The aim is to find which of 10 crystals of three elements has a band gap of 2.6 eV, within 0.1 eV. The band gap is calculated with AM05 in Quantum ESPRESSO 7.5, one candidate at a time. Structural relaxation was done separately, with PBEsol, before the properties were calculated.

Before the search, the mean atomic mass of all candidates is known. The values are given below.

```
candidate  structure  mean atomic mass (u)
In4Ni5Cu3       P3m1                 78.62
AlHO2           Pnma                 15.00
TiWAs2          Imm2                 95.39
Cd3Se2S        I-4m2                 87.87
NaLi5Bi2        P3m1                 59.46
Al3In2N5         R3m                 38.06
MgHfAs2        I-42d                 88.16
In5Au2Sb7        R3m                130.03
Fe6Ge2C        P-62m                 54.70
Sc3In5N8        Cmm2                 51.31
```

For crystals of three elements, earlier results show a general trend: where the mean atomic mass is higher, the band gap is mostly smaller. This trend guides the choice.

The first candidate is In5Au2Sb7, whose band gap comes out as 0.0 eV. Because the last result is too low, the search moves to a crystal with a lower mean atomic mass, namely Cd3Se2S (87.87 u). The result is 0.7 eV. The value falls short of the target. The next choice is Sc3In5N8, which has a lower mean atomic mass of 51.31 u, and the calculation gives 0.9 eV. This is too low, so the next candidate should have a lower mean atomic mass: AlHO2, with 15.00 u. It gives 5.9 eV. The last two results, joined by a straight line, indicate a mean atomic mass of about 38.96 u. The next candidate is therefore Al3In2N5, whose mean atomic mass of 38.06 u is closest, and the calculation gives 1.0 eV. The interval from 15.00 u to 38.06 u is where, according to the results and the guiding rule, the mean atomic mass of the wanted crystal should lie. None of the candidates not yet computed falls inside it, and the search therefore ended without a result. Its closest approach was Al3In2N5, at 1.0 eV.